## Identification of a crystal with a given minimum direct gap from among crystals of three elements

From 12 crystals of three elements, a crystal is to be identified whose minimum direct gap is 2.19 eV, within 0.10 eV. The minimum direct gap is obtained one candidate at a time from r2SCAN+rVV10 calculations in VASP. The structures entering these calculations were taken from an earlier relaxation with PBEsol. The following table gives the mean atomic mass of all candidates, as known beforehand.

```json
[
  {"candidate": "HgCdTe2 (P3m1)", "mean atomic mass (u)": 142.1},
  {"candidate": "Cd5Se2S3 (R3m)", "mean atomic mass (u)": 81.6},
  {"candidate": "Zn2SeS (R3m)", "mean atomic mass (u)": 60.4},
  {"candidate": "GaAlN2 (R-3m)", "mean atomic mass (u)": 31.2},
  {"candidate": "Ce2TiO6 (P-3m1)", "mean atomic mass (u)": 47.1},
  {"candidate": "Sc2CdO4 (R3m)", "mean atomic mass (u)": 38.0},
  {"candidate": "Ba4Ti3O10 (Cmce)", "mean atomic mass (u)": 50.2},
  {"candidate": "ScInN2 (I4_1/amd)", "mean atomic mass (u)": 46.9},
  {"candidate": "Cd2PI (R3m)", "mean atomic mass (u)": 95.7},
  {"candidate": "Zr3HfS8 (P-43m)", "mean atomic mass (u)": 59.1},
  {"candidate": "GaAlAs2 (R3m)", "mean atomic mass (u)": 61.6},
  {"candidate": "Hf5SiN8 (I-4)", "mean atomic mass (u)": 73.8}
]
```

Among crystals of three elements, the minimum direct gap has in earlier results mostly fallen as the mean atomic mass rises, and the search is guided accordingly.

1. The search begins with Ce2TiO6. Its minimum direct gap is calculated to be 1.30 eV.
2. Since the value is too low, a candidate with a lower mean atomic mass is chosen, namely GaAlN2 (31.2 u). The calculation gives 3.51 eV.
3. The last two results, joined by a straight line, point to a mean atomic mass of about 40.7 u. The nearest candidate left is Sc2CdO4 (38.0 u), which gives 3.53 eV.
4. The rule of thumb fails for Sc2CdO4, whose result moved away from the target. The mean atomic mass is thus not decisive on its own, and further candidates are calculated. To lower the result, the search moves to a higher mean atomic mass: ScInN2, with 46.9 u, gives 2.24 eV.

As this agrees with the target value of 2.19 eV within the tolerance, this crystal is the one sought.